A numerical search through crystals that contain magnesium for a wanted density

The question is which of 14 crystals that contain magnesium has a density of 0.837 g/cm³, within 0.060 g/cm³. I calculate the density for one candidate at a time with MEAM in LAMMPS 22 Jul 2025.

The mean atomic mass is already known for each candidate:

<table>
<tr><th>candidate</th><th>structure</th><th>mean atomic mass (u)</th></tr>
<tr><td>MgAl3</td><td>P6_3/mmc</td><td>26.3</td></tr>
<tr><td>MgAl4</td><td>R-3m</td><td>26.4</td></tr>
<tr><td>Li3Mg2</td><td>C2/m</td><td>13.9</td></tr>
<tr><td>MgAl</td><td>CsCl type</td><td>25.6</td></tr>
<tr><td>CaMg</td><td>R-3m</td><td>32.2</td></tr>
<tr><td>Li4Mg</td><td>C2/m</td><td>10.4</td></tr>
<tr><td>MgAl</td><td>WC type</td><td>25.6</td></tr>
<tr><td>CaMg2</td><td>P6_3/mmc</td><td>29.6</td></tr>
<tr><td>Li7Mg</td><td>Im-3m</td><td>9.1</td></tr>
<tr><td>CaMg</td><td>Imma</td><td>32.2</td></tr>
<tr><td>CaMg</td><td>CsCl type</td><td>32.2</td></tr>
<tr><td>Li5Mg</td><td>P-62m</td><td>9.8</td></tr>
<tr><td>CaMg</td><td>Cmmm</td><td>32.2</td></tr>
<tr><td>LiMg3</td><td>Fm-3m</td><td>20.0</td></tr>
</table>

Among crystals that contain magnesium, a higher mean atomic mass has mostly gone with a higher density in earlier results. I let this guide my choice. Run 1: Li7Mg, with a density of 0.731 g/cm³. Too low. The next candidate has a higher mean atomic mass: Li4Mg (10.4 u). The result is 0.812 g/cm³. With this crystal the target is met, and I end the search after two runs.